The goal is a mean nearest-neighbour distance of 2.972 Å, with a tolerance of 0.010 Å. We go through 9 crystals that contain tellurium one at a time and calculate the mean nearest-neighbour distance with PET-OMAD-S in UPET.

The following table gives the mean atomic mass of the candidates, known before the search.

```
candidate      structure  mean atomic mass (u)
PdTe           NiAs type                117.01
SnBi2Te4            Fmmm                149.58
MgHgTe2            I-42d                120.02
ScTe           rock salt                 86.28
Ag3AuHg4Te4I4         Pm                146.31
Be2Cd3TeS4         I-4m2                 61.11
Cd2TeSe               Cm                107.85
Sr6TeCN2          P4/mmm                 69.33
ZnCdSnTe3           P3m1                113.22
```

The choice follows a trend in earlier results for crystals that contain tellurium: where the mean atomic mass is higher, the mean nearest-neighbour distance is mostly larger as well. We start with Cd2TeSe, which gives 2.692 Å. Too low, so we turn to SnBi2Te4, whose mean atomic mass of 149.58 u is higher. It gives 3.080 Å. Joining the last two results by a straight line gives a mean atomic mass of roughly 137.96 u. We take Ag3AuHg4Te4I4 (146.31 u), the nearest candidate left, and obtain 2.719 Å. No untried candidate has mean atomic mass between 146.31 u and 149.58 u, which is where the results and the search rule place the wanted crystal. The search therefore ends here. The closest value comes from SnBi2Te4, with 3.080 Å.